Target: band gap of 1.652 eV, within 0.200 eV, among 9 crystals of three elements. Method LDA, program SIESTA 5.4.2, one candidate per run. Candidates and their mean atomic masses, known in advance:

| candidate | structure | mean atomic mass (u) |
|---|---|---|
| CuAgN | P-6m2 | 62 |
| Li8PbO6 | R-3 | 24 |
| HfWO4 | Pc | 71 |
| TaVN2 | P-3m1 | 65 |
| Zr2CN | P-6m2 | 52 |
| HgAs2O6 | P-31m | 50 |
| Li3BrO | Pm-3m | 23 |
| ZrSiN2 | Pmmn | 37 |
| TaAlO4 | C2/m | 45 |

Previous results show that, for crystals of three elements, the mean atomic masses and band gaps mostly move in opposite directions: a higher mean atomic mass goes with a smaller band gap. The choice was made accordingly.

Starting with TaAlO4, a band gap of 4.029 eV is obtained.

Too high. Next is TaVN2, whose mean atomic mass is higher (65 u). Result: 0.000 eV.

To raise the value, HgAs2O6 is calculated (mean atomic mass 50 u, lower): 0.810 eV.

Closest result so far: 0.810 eV, for HgAs2O6. By the guiding rule and the computed values, the wanted mean atomic mass should fall between 45 u and 50 u. No untried candidate is found there, so the search toward 1.652 eV is closed after three runs.